## Screening the density of crystals of space group P-3m1 that contain selenium

The candidates are 10 crystals of space group P-3m1 that contain selenium, and the target is a density of 6.10 g/cm³, within 0.10 g/cm³. Calculations with SevenNet-l3i5+D3(BJ) in SevenNet treat them one at a time.

Each candidate comes with a known mean atomic mass, listed here.

```
candidate  mean atomic mass (u)
HfSn4Se10                  96.2
Hf3Se2S4                   91.3
BiSe                      144.0
Ga2TeSe                    86.5
Al2Cd2Se5                  74.8
Hf2Se3S                   104.3
BeSe                       44.0
ZrHf4Se10                 106.3
Mg2Al2Se5                  55.3
Zn2Al2Se5                  64.4
```

Earlier results for crystals of space group P-3m1 that contain selenium show that those with a higher mean atomic mass mostly have a higher density, and this guides the choice of candidates.

1. The first candidate is Mg2Al2Se5, with a density of 4.00 g/cm³.
2. This is too low, so a crystal with a higher mean atomic mass is next: HfSn4Se10, with 96.2 u. It gives 6.16 g/cm³.

This is the crystal that matches 6.10 g/cm³, found after two runs.